We search 9 crystals of four elements for a minimum direct gap of 3.1 eV, within 0.1 eV, calculating one candidate at a time with r2SCAN+D3(BJ) in VASP 6.6.1. Structural relaxation was done separately, with PBE+D3(BJ), before these calculations. The mean atomic mass of each candidate is already known and is listed below.

| candidate | mean atomic mass (u) |
|---|---|
| ZnCdSn2O4 (P4mm) | 59.9 |
| LiLaPCl (R3m) | 53.1 |
| Ca3Ga2Cl2O5 (I4/mmm) | 34.2 |
| Sr3Ga2Cl2O5 (I4/mmm) | 46.1 |
| Mg3Ga2Cl2O5 (I4/mmm) | 30.3 |
| MgCdI2Br2 (Pmm2) | 91.7 |
| BiSbTeSe2 (R3m) | 123.3 |
| Al2InB3N6 (Amm2) | 23.8 |
| Bi2Sb2Te3Se3 (Pm) | 128.1 |

Earlier results for crystals of four elements show that those with a higher mean atomic mass mostly have a smaller minimum direct gap. This trend guides the choice of candidates.

The search begins with Bi2Sb2Te3Se3. Its minimum direct gap is 0.3 eV. Being below the target, this calls for a lower mean atomic mass. Ca3Ga2Cl2O5, at 34.2 u, gives 4.1 eV. A straight line through the last two results puts the target at a mean atomic mass of about 58.9 u. Of the remaining candidates, ZnCdSn2O4 comes nearest (59.9 u) and gives 1.5 eV. Joining the last two results by a straight line gives about 44.1 u as the mean atomic mass for the target. Sr3Ga2Cl2O5, with 46.1 u, is nearest among those left and gives 3.1 eV. This crystal satisfies the tolerance and is the one looked for, and the search concludes after four runs.